We searched for the biaxial strain in the (100) plane that brought the in-plane stress of YB3O6 (Ibam) to -4.9 GPa, to within 1.0 GPa, using r2SCAN+SOC calculations in the unnamed plane-wave code. Only a fixed set of settings was available for the simulations: -2.4, -1.2, +1.2 and +2.4 %.

A first calculation at +2.4 % yielded 8.9 GPa. The value so far was too high. Since more stretching needs more tensile stress, the next run used -1.2 %, which gave -5.4 GPa.

The value was within the tolerance of the target, which ended the search after two runs. Between the runs, the precise target of -4.9 GPa corresponded to roughly -1.07 %.